At which strain along [010] under uniaxial stress does the density of In3Cu7 (C2) reach 8.679 g/cm³, within 0.004 g/cm³? Calculations with PBE in Quantum ESPRESSO 7.5 answer this. Runs are possible only at -2, -1, 0, +1 and +2 %.

The search begins at 0 %, with a result of 8.723 g/cm³. It is known that stretching a crystal usually lowers its density. With the current value too high, that points to +2 %, and the run there gives 8.679 g/cm³. This falls within the tolerance, so the search for 8.679 g/cm³ ends with two runs.